Screening of crystals of two elements for a given maximum zone-centre phonon frequency without LO shift

We screen 14 crystals of two elements for a maximum zone-centre phonon frequency without LO shift of 197.34 cm⁻¹, with a tolerance of 20.00 cm⁻¹. Each calculation uses PBE in VASP and treats a single candidate.

Known values of the volume per atom, from earlier calculations, are listed for each candidate in the table.

| candidate | volume per atom (Å³) |
|---|---|
| AgSn (CsCl type) | 22.70 |
| HgBi2 (P6/mmm) | 30.88 |
| Mn3Pt (Cu3Au type) | 12.08 |
| InSe (I4/mcm) | 29.05 |
| MoSi2 (P6_222) | 13.54 |
| LaIn3 (Cu3Au type) | 27.55 |
| PtSb (NiAs type) | 21.42 |
| NbMo2 (CdI2 type) | 16.46 |
| FeSi (P2_13) | 11.00 |
| BaSb2 (Pa-3) | 47.24 |
| NiO (zinc blende) | 11.27 |
| CoSb2 (Pa-3) | 20.48 |
| BaO2 (I4/mmm) | 16.96 |
| HgTe (zinc blende) | 36.86 |

Earlier results for crystals of two elements show that a larger volume per atom mostly goes with a lower maximum zone-centre phonon frequency without LO shift. This trend guides the choice of candidates. We compute MoSi2 first and obtain 404.85 cm⁻¹. This exceeds the target. The next candidate has a larger volume per atom. We choose AgSn, with 22.70 Å³, which yields 78.77 cm⁻¹. By a linear estimate, the target corresponds to a volume per atom of about 19.37 Å³. CoSb2, at 20.48 Å³, is the nearest remaining choice. It yields 209.50 cm⁻¹. This lies within the tolerance, so this crystal is the one looked for.